This search looks for the share of Ni replaced by Pt that gives Ta2Ni (I4/mcm) a shear modulus of 87.9 GPa, within 1.0 GPa. All runs use PET-OMat-S in UPET 0.3.1. Runs can only be done at the following settings: 0, 25, 50, 75 and 100 %.

We start at 25 % and get 80.7 GPa.

That falls short of the target. To see which way to go we need a second run, at 50 %, and it gives 87.6 GPa.

This falls inside the tolerance, so the search is finished.